We search for the biaxial strain in the (001) plane that brings the volume per atom of GaCuSiO4 (Cc) to 11.34 Å³ ± 0.02 Å³. All runs use r2SCAN in the unnamed plane-wave code. The choice of setting is limited to -1, -0.5, 0, +0.5 and +1 %.

First run: 0 %, giving 11.26 Å³.

The current result is too low. It is known that stretching a crystal usually gives it more volume. This points to +0.5 %, which gives 11.33 Å³. This is within the tolerance, so the search ends.